A search was made for the strain along [0001] under uniaxial stress that brought the volume per atom of Hf4NbCrN6 (P-3m1) to 10.729 Å³, within 0.007 Å³, using calculations with PBEsol in VASP 6.6.1. Only the settings -1.2, 0, +1.2 and +2.4 % were accessible to the calculations.

The search began at 0 %, where the result was 10.680 Å³.
The current value was too low, and because stretching a crystal usually gives it more volume, the search turned to the side this implied. At +1.2 % the result was 10.727 Å³.
As this was within the tolerance, the search stopped at that point.